It is to be determined at which strain along [100] under uniaxial stress the density of As2Te3 (C2/m) is 6.471 g/cm³, with a tolerance of 0.005 g/cm³. PBEsol+D3 calculations in SIESTA are used for this. For this question, results can be obtained at -0.8, 0, +0.8 and +1.6 % only.

A first run was made at 0 %, giving 6.436 g/cm³. It is known that stretching a crystal usually lowers its density. As the current value is too low, -0.8 % is chosen for the next run, and a value of 6.471 g/cm³ is obtained. This agrees with the target of 6.471 g/cm³ within the tolerance. The search is therefore completed, after two runs.